The task is to find, among 16 films that contain sulfur, one whose ionisation energy is 5.99 eV within 0.06 eV. Calculations use PBEsol in GPAW with local orbitals, one crystal at a time. The table lists the band gap of every candidate, taken from earlier calculations.

```
candidate        crystal structure                     film  band gap (eV)
CuInS2(110)                  I-42d                    3.9 Å            1.5
TiCu4S4(001)                 I-42m                   20.9 Å            1.0
CdS(110)                         –   10 Å, S at the surface            1.6
Sn2SeS(11-20)                 R-3m                    4.1 Å            1.2
Hg2SeS(110)                      –    9 Å, S at the surface            0.6
MgCdSeS(11-20)                   –   8 Å, Se at the surface            2.1
Pb3SeS2(010)                  Immm                    9.0 Å            0.8
Pb6Te3Se2S(010)               C2/m                   13.2 Å            0.7
Zn2Cd3S5(010)                   Cm                    7.9 Å            1.9
Zn5Se2S3(110)                    –  10 Å, Se at the surface            2.2
ZnHgS2(11-20)                 P3m1                    3.9 Å            2.3
Pb2SeS(11-20)                 R-3m                    8.5 Å            1.1
SiS2(110)                    I-42d                    9.5 Å            2.4
Zn5Te2S3(110)                    –  10 Å, Te at the surface            1.4
Zn3SeS2(11-20)                P3m1                    3.9 Å            2.9
MgS(001)                 rock salt                    7.8 Å            2.7
```

Earlier results for films that contain sulfur show that those with a larger band gap mostly have a higher ionisation energy. This guides the choice here. Calculated first, SiS2(110) has an ionisation energy of 6.39 eV. The result exceeds the target, so the search moves to a smaller band gap: MgCdSeS(11-20) (2.1 eV) yields 6.06 eV. A straight line through the last two results puts the target at a band gap of about 2.0 eV. Of those left, Zn2Cd3S5(010) comes nearest (1.9 eV) and gives 6.08 eV. The result for Zn2Cd3S5(010) moved away from the target, against the rule of thumb. Band gap is not all that counts. The search goes on. A smaller band gap is needed after this high result, and CdS(110), at 1.6 eV, is calculated next, giving 6.02 eV. This is the crystal the search was for, and no further candidate is checked.